### A search for surface energy among films that contain tin

Here we search 15 films that contain tin for a surface energy of 0.36 J/m², to within 0.04 J/m². Each candidate is calculated in turn with CHGNet 0.3.0, using the chgnet package. Earlier calculations already give the mean nearest-neighbour distance of each candidate:

```
candidate        crystal structure   film  mean nearest-neighbour distance (Å)
SnPbTe2(11-20)                R-3m  4.5 Å                                 2.97
NaSn2As2(11-20)               R-3m  6.1 Å                                 2.73
MnNi2Sn(110)               Heusler  8.6 Å                                 2.51
WSn2(0001)                  P6_222  7.5 Å                                 2.78
Fe3Sn(110)                   Fm-3m  6.3 Å                                 2.56
GeSn3C2(11-20)                P3m1  5.7 Å                                 2.08
Ni3Sn(111)              Cu3Au type  4.2 Å                                 2.47
SnO2(001)                     Pbcn  5.3 Å                                 2.02
YSn3(111)               Cu3Au type  5.4 Å                                 3.19
SrSnO3(001)                   Pnma  5.8 Å                                 2.10
CaMnSn(100)                 P4/nmm  6.7 Å                                 2.88
SnSe(110)                rock salt  4.2 Å                                 2.79
ZrNiSn(110)           half-Heusler  4.3 Å                                 2.58
SnSiO4(100)                 Pmn2_1  4.4 Å                                 1.74
MgSnO3(11-20)                  R-3  5.3 Å                                 2.02
```

Among films that contain tin, a larger mean nearest-neighbour distance has mostly gone with a lower surface energy in earlier results. That is used here to pick candidates.

First up is Ni3Sn(111), which gives 1.11 J/m². That is too high, so a crystal with a larger mean nearest-neighbour distance is next: YSn3(111), whose mean nearest-neighbour distance is 3.19 Å. It gives 0.34 J/m². This is the crystal we were looking for, found after two runs.